How to screen crystals that contain silver for a target maximum zone-centre phonon frequency without LO shift

In this example, the question is which of 12 crystals that contain silver has a maximum zone-centre phonon frequency without LO shift of 405 cm⁻¹, within 30 cm⁻¹. We calculate the maximum zone-centre phonon frequency without LO shift for one candidate at a time, using MACE-MPA-0 in MACE.

Earlier calculations give the mean nearest-neighbour distance of each candidate, listed in the table below.

| candidate | mean nearest-neighbour distance (Å) |
|---|---|
| NbAg2OsO6 (R-3) | 2.06 |
| Al5Ag (P2/m) | 2.84 |
| GaInAg2O4 (P-6m2) | 2.11 |
| LiAg3I4 (C2/m) | 3.04 |
| TiAg2WS6 (R3) | 2.35 |
| Al8Cu3Ag (C222) | 2.56 |
| AgPd2Sn (Heusler) | 2.82 |
| Na2YAgBr6 (Fm-3m) | 3.03 |
| LiAg3Cl4 (C2/m) | 2.71 |
| La2Ag2Si3O10 (I4/mmm) | 1.93 |
| Zn2AgBiO4 (Pmc2_1) | 2.09 |
| CoAgSi2As2 (R3m) | 2.46 |

What do earlier results for crystals that contain silver tell us? Mostly, a larger mean nearest-neighbour distance goes together with a lower maximum zone-centre phonon frequency without LO shift, and we will let this guide the choice. As a first try, LiAg3I4 gives 159 cm⁻¹. Because the result is too low, we choose LiAg3Cl4, whose mean nearest-neighbour distance of 2.71 Å is smaller. Its result is 204 cm⁻¹. That falls short, so the next candidate is TiAg2WS6, with a smaller mean nearest-neighbour distance of 2.35 Å. Its result is 414 cm⁻¹. Here we have found the crystal we wanted, after three runs.